Target: a strain normal to the plane of -0.5 % ± 0.1 % for Cu2AgAu (Pmm2). Setting varied: biaxial strain in the (001) plane. Method: PET-MAD-S 1.6, run in UPET. The accessible settings are limited to -1, -0.5, +0.5 and +1 %.

The search starts at +1 %, which gives -1.1 %.

The result so far is too low. As a crystal that is stretched in a plane usually gets thinner across it, the search moves to -0.5 %, which yields 0.6 %.

A straight line through the last two runs reaches the target at about +0.47 %. The nearest available setting is +0.5 %, which gives -0.5 %.

The result is close enough to -0.5 %, and the search is complete after three runs.